For SnPb2S3 (P2_1/m), the task is to find the share of Pb replaced by Cd at which the density equals 6.3 g/cm³ to within 0.1 g/cm³. The runs below are PBE calculations done in Quantum ESPRESSO. The runs can only be made at the following settings: 0, 25, 50, 75 and 100 %.

As a starting point, we take 75 %. The result is 5.7 g/cm³. That is too low. To find out which way to move, a second run at 50 % is needed. It gives 5.8 g/cm³. That step was in the right direction, but short of the target. A run further on, at 25 %, gives 6.3 g/cm³. This meets the tolerance, and the search finishes.

The following table shows each of the runs described above, in chronological order.

\begin{tabular}{lr}
\hline
share replaced (\%) & density (g/cm³) \\
\hline
75 & 5.7 \\
50 & 5.8 \\
25 & 6.3 \\
\hline
\end{tabular}